The question addressed here is what share of Sb replaced by As gives Ga3InSb4 (Amm2) a density of 5.169 g/cm³, to within 0.010 g/cm³. Each step is a calculation with PET-OMat-S, carried out in UPET 0.3.1. The available settings are limited to 0, 25, 50, 75 and 100 %.

Starting at 25 %, the value obtained is 5.301 g/cm³. This is too high, and a single run does not show which direction to take, so a second run is made at 50 %. It gives 5.240 g/cm³. The last two runs, joined by a straight line, point to about 79 %. Taking the nearest available setting, 75 %, gives 5.165 g/cm³. The value is accepted, being within the tolerance, and the search ends.